There are 10 crystals of space group Cm to choose from. The aim is an effective electron mass of 0.409 mₑ, within 0.010 mₑ. Candidates are calculated one after the other with PBE in CP2K.

Each candidate's band gap is available from earlier calculations. These values appear in the table that follows.

```
candidate	band gap (eV)
Al3In2Sb2P3	0.78
Y2GaN3	1.63
Al6Sb3AsP2	0.74
Ga2B3P2N3	1.16
YAl2N3	2.18
YScGa4N6	2.51
Ga5InN6	1.08
Zn2Al3GaO8	2.19
HfW2SnN4O4	1.68
Ga3In2As2P3	0.37
```

For crystals of space group Cm, earlier results indicate that the band gap and the effective electron mass tend to rise together. This informs which candidate to try.

1. A first calculation, for Al3In2Sb2P3, gives an effective electron mass of 0.086 mₑ.
2. The result lies below the target. We therefore turn to a crystal with a larger band gap: Y2GaN3, at 1.63 eV. Its value is 0.283 mₑ.
3. A straight line through the last two results puts the target at a band gap of about 2.17 eV. Of the remaining candidates, YAl2N3 comes nearest, at 2.18 eV. It gives 0.279 mₑ.
4. Contrary to the guide, YAl2N3 took us further from the target. Evidently the band gap does not decide everything. We go on. Since we fell short, we look for a larger band gap. YScGa4N6, at 2.51 eV, gives 0.408 mₑ.

The search is complete after four runs. This is the crystal sought.